Which biaxial strain in the (001) plane gives InS (C2/m) a volume per atom of 23.535 Å³, within 0.010 Å³? We answer this with r2SCAN+rVV10 calculations in the unnamed code. We treat the settings as a discrete list: -1, -0.5, 0, +0.5 and +1 %. A run at any value outside this list is not possible.

A first calculation at -1 % gives 23.599 Å³. Our first choice is the setting at one end of the range, and the result is too high. Only one side is left to search. We continue with 0 %, which gives 23.476 Å³.

If we draw a straight line through the last two results, it hits the target near -0.48 %. At -0.5 %, the nearest setting, we obtain 23.533 Å³. This result meets the target within the tolerance, and the search ends.